Searching crystals that contain magnesium for a target longitudinal speed of sound

Which of 15 crystals that contain magnesium has a longitudinal speed of sound of 6.7 km/s, within 0.1 km/s? The longitudinal speed of sound is calculated for one candidate at a time with PET-OMat-S in UPET. From earlier calculations, the candidates have the following mean nearest-neighbour distances:

| candidate | structure | mean nearest-neighbour distance (Å) |
|---|---|---|
| MgCd5Se4S2 | P3m1 | 2.615 |
| MgHgTeSe | P4/mmm | 2.934 |
| Mg4CdO5 | I-4m2 | 2.021 |
| MgSnO3 | R-3 | 2.065 |
| MgGeN2 | P3m1 | 1.893 |
| YMgGe | P6_3/mmc | 2.849 |
| Mg2Cd2Te3S | Pmm2 | 2.674 |
| CaMgCo4S8 | F-43m | 2.320 |
| MgCdS2 | P-4m2 | 2.496 |
| MgZn3Cd2O6 | P3m1 | 2.026 |
| MgScB4 | Immm | 2.021 |
| MgSnN2 | R-3m | 2.248 |
| Mg3Hg3Te5Se | P3m1 | 2.802 |
| CaMg2Sb2 | P-3m1 | 2.952 |
| MgHgS2 | P4/mmm | 2.715 |

In earlier results on crystals that contain magnesium, the longitudinal speed of sound was mostly lower for those with a larger mean nearest-neighbour distance. This trend guides the choice. The first candidate is Mg3Hg3Te5Se, with a longitudinal speed of sound of 3.1 km/s. Since the value falls short of the target, we pick MgSnO3, with a smaller mean nearest-neighbour distance of 2.065 Å. Its result is 6.6 km/s. That matches the target of 6.7 km/s, and the search among the crystals stops here.